The question is at which strain along [0001] under uniaxial stress the band gap of Zn2SeS (R3m) reaches 2.59 eV, within 0.01 eV. Calculations with GLLB-SC in GPAW 26.7.0 answer it. The crystal structures had been relaxed beforehand with PBEsol. Each run must use one of the settings -0.8, 0, +0.8 and +1.6 %.

The first run, at 0 %, gives 2.69 eV. This is too high. One run does not show which way to go. A second run at −0.8 % gives 2.74 eV.

A straight line through the last two runs reaches the target at about +1.60 %. The nearest available setting is +1.6 %. It gives 2.57 eV. The runs at 0 % and +1.6 % lie on either side of the target. A run at +0.8 %, in between, gives 2.63 eV. Between +0.8 % and +1.6 % there is no further setting. Their results enclose the target of 2.59 eV. Each misses the tolerance. The best available result is 2.57 eV, from +1.6 %. Interpolating linearly gives about +1.33 % for the target.